This brief records a search for the biaxial strain in the (0001) plane that brings the density of Cs2TiF6 (P-3m1) to 4.212 g/cm³, to within 0.008 g/cm³, using PET-OMat-S+D3(BJ) as implemented in UPET 0.3.1. The runs were restricted to -1.5, -0.75, 0, +0.75 and +1.5 %, and no other settings can be evaluated.

The search begins at +0.75 %, which gives 4.156 g/cm³. At this stage the result is too low. It is known that stretching a crystal usually lowers its density. The search therefore moves to -0.75 %, where the value is 4.227 g/cm³. The results at -0.75 % and +0.75 % enclose the target. The next run, at 0 %, gives 4.188 g/cm³. Between -0.75 % and 0 %, two neighbouring settings, the result passes through the target of 4.212 g/cm³. Neither setting, however, gives a value within the tolerance, so the search finds no match. The nearest value is 4.227 g/cm³, obtained with -0.75 %. Interpolating linearly gives an estimate of about -0.46 % for the target.